Searching among crystals of space group P-3m1 for a given density

This section seeks, among 11 crystals of space group P-3m1, a crystal whose density equals 5.766 g/cm³ to within 0.200 g/cm³, with each candidate calculated in turn using PBE as implemented in VASP 6.6.1. The table below lists the candidates together with their mean atomic mass, which is already known.

| candidate | mean atomic mass (u) |
|---|---|
| Si2C | 23 |
| Nb4CS2N | 58 |
| WMoC2 | 76 |
| ScAl2GaO6 | 26 |
| Zr2HfN3 | 67 |
| MnFeSe2 | 67 |
| VAuTe2 | 126 |
| In2Sb3 | 119 |
| ScIn3O6 | 49 |
| Ba2MgBr6 | 86 |
| Sc5RuN6 | 34 |

Among crystals of space group P-3m1, a higher mean atomic mass has mostly gone together with a higher density in earlier results, which provides a guide for the search.

The first candidate is Sc5RuN6, and its density is calculated to be 5.091 g/cm³. Since this is too low, a crystal with a higher mean atomic mass is taken next: ScIn3O6, with a mean atomic mass of 49 u, which gives 5.905 g/cm³. With this result, the crystal in question is identified as the one that was sought, after two runs in total.